Task: find which of 9 point defects in crystals that contain germanium has a defect formation energy of 1.770 eV, within 0.100 eV. The defect formation energy is calculated for one candidate at a time with PBEsol in GPAW.

The maximum shift of a host atom of every candidate is known from earlier calculations and is listed below.

| candidate | crystal structure | defect | max. shift of a host atom (Å) |
|---|---|---|---|
| Ge3C | P6_3mc | Cu interstitial, cell of 33 atoms | 0.48 |
| SiGe7 | C2/m | Si-on-Ge antisite (site 5 of 5), cell of 32 atoms | 0.04 |
| Si6Ge7Sn | R3 | Sn-on-Si antisite (site 1 of 2), cell of 28 atoms | 0.17 |
| Si2Ge | P3m1 | Si vacancy (next to 1 Ge and 3 Si), cell of 23 atoms | 0.57 |
| YAl2Ge2 | P-3m1 | Y vacancy, cell of 29 atoms | 0.11 |
| Si3Ge5 | P3m1 | Ge-on-Si antisite (site 2 of 3), cell of 32 atoms | 0.04 |
| Si2Ge5 | C2/m | Si vacancy (next to 3 Ge and 1 Si), cell of 27 atoms | 1.13 |
| Si4Ge4SnC | Cm | Ge vacancy (site 4 of 4), cell of 29 atoms | 0.95 |
| ScTaGe2Te2 | P4mm | Te vacancy (5-fold site), cell of 23 atoms | 0.10 |

For point defects in crystals that contain germanium, the defect formation energy is mostly higher where the maximum shift of a host atom is larger, according to earlier results. The next candidate is chosen on this basis.

Starting with the Sn-on-Si antisite in Si6Ge7Sn, the result is 0.215 eV. Since the value is too low, the next candidate is the Si vacancy in Si2Ge, whose maximum shift of a host atom is larger (0.57 Å). Result: 3.037 eV. The last two results give a linear estimate of about 0.39 Å for the maximum shift of a host atom, so the Cu interstitial in Ge3C, at 0.48 Å, is next. It gives 1.793 eV. This crystal is the one sought, and the search ends.